The question here is the biaxial strain in the (0001) plane at which the minimum direct gap of Al2GaN3 (P-3m1) comes to 3.835 eV, within 0.030 eV. It is answered by calculations with mBJ in VASP. The geometries come from an earlier relaxation with PBE. Calculations can be done at -1.2, 0, +1.2 and +2.4 % and at no other setting.

The search begins at 0 %, with a result of 3.996 eV. Too high as it stands, the result leaves the direction open, so a second run is made at -1.2 %, giving 4.110 eV.

By a linear estimate from the last two runs, the target lies at about +1.7 %. The next run is at +1.2 %, the nearest available setting, and gives 3.827 eV. This agrees with 3.835 eV to within the tolerance, and the search is complete.

The table below lists every run described above, in the order in which it was made.

```
strain (%)	minimum direct gap (eV)
0	3.996
-1.2	4.110
1.2	3.827
```